Among 11 crystals with the half-Heusler structure, a crystal with a band gap of 2.9 eV within 0.1 eV is sought. The band gap is obtained for one candidate after another from HSE06 calculations in VASP. All crystal structures had been relaxed with PBEsol before the present calculations were made. The mean atomic mass of each candidate is already known and is listed below.

| candidate | mean atomic mass (u) |
|---|---|
| ZrCoP | 60.38 |
| ScAuSn | 120.21 |
| ZrCoAs | 75.03 |
| KNaTe | 63.23 |
| ZrPtSi | 104.80 |
| HfPtSi | 133.89 |
| ZrCoSb | 90.64 |
| TiIrSb | 120.62 |
| RbNaTe | 78.69 |
| ZrPdSn | 105.45 |
| ZrCoBi | 119.71 |

The selection relies on a trend seen in earlier results for crystals with the half-Heusler structure: those with a higher mean atomic mass mostly have a smaller band gap. The search begins with RbNaTe. Its band gap is calculated as 2.7 eV. To raise the result, the next crystal has a lower mean atomic mass: KNaTe, at 63.23 u. Its calculation gives 2.9 eV. The search is therefore complete, with this crystal as the result after two runs.